**Search over share of Sc replaced by Mg for a prescribed lattice parameter a of ScAg (CsCl type)**

At which share of Sc replaced by Mg does ScAg (CsCl type) attain a lattice parameter a of 3.3877 Å, within a tolerance of 0.0040 Å? Calculations with PBE in SIESTA are used to answer this. Runs can be carried out at 0, 25, 50, 75 and 100 % only.

Starting at 25 %, the value obtained is 3.4157 Å.
The value exceeds the target, but one run alone does not indicate the direction of change. A second calculation at 50 % gives 3.3974 Å.
A linear estimate based on the last two results places the target near 63 %. The run is made at the closest available setting, 75 %, and yields 3.3766 Å.
The target of 3.3877 Å lies between the results for 50 % and 75 %, which are neighbouring settings, but neither result is within the tolerance. The closer of the two is 50 %, with 3.3974 Å. Linear interpolation between the two results places the target at about 62 %.

A complete record of the runs described above, in the order of execution, is given below.

| share replaced (%) | a (Å) |
|---|---|
| 25 | 3.4157 |
| 50 | 3.3974 |
| 75 | 3.3766 |